Tuning the surface energy of InAlN2 (Pna2_1) by thickness of a film with (100) faces

We searched for the thickness of a film with (100) faces that brings the surface energy of InAlN2 (Pna2_1) to 1.726 J/m² within 0.001 J/m², calculating each setting with PET-OMAD-S in UPET 0.3.1. Calculations are available only at 5.8, 8.6, 11.5 and 14.4 Å, so the answer is limited to these settings.

At 8.6 Å, the starting point, the result is 1.705 J/m².

This is too low, and since one run does not show which way to go, we made a second run at 5.8 Å, which gives 1.607 J/m².

Moving the wrong way, the result called for a run on the other side, at 11.5 Å, which yields 1.723 J/m².

Since the value moved toward the target without reaching it, we went on to 14.4 Å, which yields 1.726 J/m².

The result falls within the tolerance, so no further runs are needed. In total the search took four runs.

For reference, the runs just described are summarised below in the order in which they were performed.

```
thickness (Å)	surface energy (J/m²)
8.6	1.705
5.8	1.607
11.5	1.723
14.4	1.726
```